To find which of 12 crystals that contain indium has a minimum direct gap of 0.330 eV within 0.050 eV, I calculated the minimum direct gap for one candidate at a time with HSE12s in VASP 6.6.1. The crystal structures were relaxed beforehand with r2SCAN, not with the method used for these values.

The table below gives the known mean atomic mass of each candidate.

```
candidate       structure  mean atomic mass (u)
AlGaIn2N4            P3m1                    48
InSb          zinc blende                   118
In3AsP2              Imm2                    80
InCuSe2             P-4m2                    84
Ga2In2AsP3            R3m                    67
InN              wurtzite                    64
InSb             wurtzite                   118
InCuTe2             P-4m2                   108
La2AlInO6             R-3                    52
CuInS2              P-4m2                    61
In4Cu2AsPSe4         C222                    84
GaInAsN            Pmc2_1                    68
```

Among crystals that contain indium, a higher mean atomic mass has mostly gone together with a smaller minimum direct gap in earlier results, and we can use that to pick candidates.

1. Starting with In3AsP2, the result is 1.063 eV.
2. To bring the value down, the next candidate needs a higher mean atomic mass. That is InCuSe2, with 84 u, which gives 0.898 eV.
3. We are above the target, so I chose InCuTe2, which has a higher mean atomic mass (108 u). The calculation gives 0.921 eV.
4. Contrary to the rule of thumb, InCuTe2 ends up further from the target, so other things besides the mean atomic mass matter. To bring the value down, the next candidate needs a higher mean atomic mass. That is InSb (zinc blende), with 118 u, which gives 0.351 eV.

So this crystal is the one, found after four runs.